Finding a target band gap among crystals of space group P-42m

The task: find, among 11 crystals of space group P-42m, a crystal whose band gap is 2.26 eV, within 0.09 eV. Each candidate gets its own PBE calculation in CP2K. We already know the mean nearest-neighbour distance of each candidate from previous calculations. The values are as follows.

```json
[
  {"candidate": "MgSn5As4", "mean nearest-neighbour distance (Å)": 2.8936},
  {"candidate": "Si2Ge5C", "mean nearest-neighbour distance (Å)": 2.2424},
  {"candidate": "MgCd5As4", "mean nearest-neighbour distance (Å)": 2.7797},
  {"candidate": "Zr3HfS8", "mean nearest-neighbour distance (Å)": 2.5448},
  {"candidate": "ScAl2BN4", "mean nearest-neighbour distance (Å)": 1.7827},
  {"candidate": "AlGa2SbN4", "mean nearest-neighbour distance (Å)": 1.9976},
  {"candidate": "Li2NbAgS4", "mean nearest-neighbour distance (Å)": 2.3934},
  {"candidate": "YScAl2N4", "mean nearest-neighbour distance (Å)": 2.0143},
  {"candidate": "Ga4SbAs2P", "mean nearest-neighbour distance (Å)": 2.4831},
  {"candidate": "YAl2InN4", "mean nearest-neighbour distance (Å)": 2.0164},
  {"candidate": "ZrHf2TiS8", "mean nearest-neighbour distance (Å)": 2.4696}
]
```

Among crystals of space group P-42m, a larger mean nearest-neighbour distance mostly goes with a smaller band gap, according to earlier results. This guides our next pick.

For Ga4SbAs2P, our first candidate, the band gap is 0.00 eV. The value is too low. Next comes ScAl2BN4, whose mean nearest-neighbour distance of 1.7827 Å is smaller, and it gives 2.31 eV. With this crystal the search is complete after two runs, since it is the one we are looking for.